Which of these 12 crystals that contain selenium has an elastic constant C12 of 29 GPa, within 1 GPa? We calculate the elastic constant C12 one candidate at a time with PET-MAD-S 1.6 in UPET. Earlier calculations provide the volume per atom for every candidate, listed in the following table.

| candidate | structure | volume per atom (Å³) |
|---|---|---|
| ZnHg4Se5 | I-4m2 | 28.2 |
| Hg5Te2Se2S | R3m | 31.3 |
| Mg5TeSe4 | I-4m2 | 27.7 |
| Cd5TeSe2S2 | I4mm | 23.2 |
| Cu2AgAsSe4 | I-42m | 22.8 |
| Mg3Pb5SeS7 | R3m | 23.5 |
| Ge2SeS | R-3m | 21.2 |
| AlInSe3 | R32 | 23.1 |
| Zn5Te4Se | I-4 | 27.3 |
| Hg5SeS4 | R3m | 26.9 |
| MgCu2SeS2 | I-4m2 | 20.0 |
| Cd6TeSeS4 | P3m1 | 27.4 |

In earlier results for crystals that contain selenium, the elastic constant C12 was mostly lower where the volume per atom was larger. This tells us which candidate to try next.

We start with MgCu2SeS2: 48 GPa.

Above the target, so a larger volume per atom is next: Hg5SeS4 with 26.9 Å³. Result: 47 GPa.

That is too high, so the next pick has a larger volume per atom: ZnHg4Se5, at 28.2 Å³. It gives 28 GPa.

So ZnHg4Se5 does it: 28 GPa, reached in three runs.